Here we search for the biaxial strain in its plane that brings the film height of TiSnSe4 (single layer) to 3.100 Å, to within 0.006 Å. Each trial is a calculation with SevenNet-l3i5 in SevenNet 0.13.0. Only 0, +0.8, +1.6 and +3.2 % are available as settings for the runs, and any answer must be chosen from among them.

Our first calculation, at 0 %, yields 3.132 Å. Since the first run sat at the edge of the available settings and its value was too high, all remaining candidates lie on one side. Of these, +0.8 % comes next, and it gives 3.103 Å. That result is close enough to the target, 3.100 Å, and the search ends after two runs.